**Matching a desired minimum direct gap within a set of crystals of space group P4/mmm**

Among 14 crystals of space group P4/mmm, one with a minimum direct gap of 1.39 eV (tolerance 0.20 eV) is sought. Candidates are calculated one after the other with WC in SIESTA.

Earlier calculations provide the formation energy for every candidate, as summarised below.

```
candidate  formation energy (eV/atom)
Ca2ZrSnO6                      −2.814
NaHf2BiO6                      −2.726
Mg2ZrSnO6                      −2.180
KLaSn2O6                       −2.189
NaTi2BiO6                      −2.568
NaAgCl2                        −1.328
BaSrF4                         −4.064
ScTaPb2O6                      −2.574
Sr2ZrSnO6                      −2.964
SrMgF4                         −3.703
Mg2ZrHfO6                      −2.721
ZrHfPb2O6                      −2.613
HfTiPb2O6                      −2.544
Ba2HfPbO6                      −2.702
```

Among crystals of space group P4/mmm, a higher formation energy has mostly gone together with a smaller minimum direct gap in earlier results. The search uses this as a guide.

1. The first candidate is NaHf2BiO6, and its minimum direct gap comes out as 2.55 eV.
2. Since the value is too high, the next candidate is KLaSn2O6, with a higher formation energy of −2.189 eV/atom. Its result is 1.40 eV.

It matches the target of 1.39 eV within the tolerance, and the search stops after two runs.